A search over biaxial strain in the (001) plane for a target mean nearest-neighbour distance of Zn3Bi2S2Cl8 (C2/m)

At which biaxial strain in the (001) plane does Zn3Bi2S2Cl8 (C2/m) have a mean nearest-neighbour distance of 2.5475 Å, within 0.0005 Å? We answer this question with PBE+D3(BJ) calculations in GPAW. Only the settings -1.5, -1, -0.5 and 0 % are open to us for calculations.

We start at 0 % and obtain 2.5503 Å.

So far the result is too high. We know that stretching a crystal usually moves its atoms apart. This points to -0.5 %, which yields 2.5476 Å.

This lies within the tolerance of the target, so the search ends after two runs.